# Finding the biaxial strain in the (100) plane at which HfTi3CN3 (Amm2) reaches the wanted density

My goal was a density of 7.465 g/cm³ for HfTi3CN3 (Amm2), within 0.010 g/cm³, by adjusting the biaxial strain in the (100) plane. I did the calculations in VASP at the PBE level. Any run I do has to be at one of 0, +0.75, +1.5 and +2.25 %, as no other settings are possible.

I started at 0 % and got 7.546 g/cm³. The last result was too high, and since stretching a crystal usually lowers its density, +1.5 % was the sensible next setting. That run gave 7.388 g/cm³. Following a straight line through the last two results, I expected the target near +0.77 %. So I tried +0.75 %, the nearest setting, and got 7.467 g/cm³. That falls within the tolerance, so I did not need further runs. It took three runs in all.